## GaP (zinc blende): solving for the strain along [111] under uniaxial stress at a given volume per atom

Find the strain along [111] under uniaxial stress for which the volume per atom of GaP (zinc blende) is 20.75 Å³, to within 0.03 Å³. The volume per atom comes from PET-OMat-S calculations in UPET. The available settings are -2, -1, 0, +1 and +2 %. There are no runs at any other setting.

The first calculation, at −2 %, yields 20.60 Å³. The value so far is too low. Since stretching a crystal usually gives it more volume, the next setting to try is −1 %, on the side that this points to. It gives 20.73 Å³. That is close enough to 20.75 Å³, within the tolerance, so the search ends after two runs.